Calculations with PBEsol in VASP 6.6.1 are used to determine the biaxial strain in the (100) plane at which PdIrGe (P4/nmm) has a density of 13.344 g/cm³, within 0.010 g/cm³. Runs can be carried out at -1, 0, +1 and +2 %, and at no other settings.

A first calculation is made at −1 % and gives 13.435 g/cm³. It is known that stretching a crystal usually lowers its density. With the current value too high, the search therefore continues at +1 %, where the result is 13.244 g/cm³.

A straight line through the last two runs reaches the target at about 0.0 %. The nearest available setting is 0 %, which gives 13.339 g/cm³. In total three runs were needed, as this result falls within the tolerance.

All calculations made in the course of the search appear in the following table, in chronological order.

<table>
<tr><th>strain (%)</th><th>density (g/cm³)</th></tr>
<tr><td>−1</td><td>13.435</td></tr>
<tr><td>1</td><td>13.244</td></tr>
<tr><td>0</td><td>13.339</td></tr>
</table>